### Finding the volume per atom at which Sc (bcc) reaches a target pressure

We look for the volume per atom that brings the pressure of Sc (bcc) to −0.3 GPa (tolerance 0.6 GPa), using BLYP in the unnamed code. Runs are possible only at 22.215, 23.225, 24.235, 25.244, 26.254, 27.264 and 28.274 Å³.

The first run, at 24.235 Å³, gives 2.2 GPa. The current result is too high. It is known that a smaller volume means a higher pressure. This points to 26.254 Å³, which gives −1.9 GPa. By a straight line through the two latest runs, the target falls at about 25.5 Å³. The closest setting, 25.244 Å³, yields 0.0 GPa. That is within the tolerance. The search ends after three runs.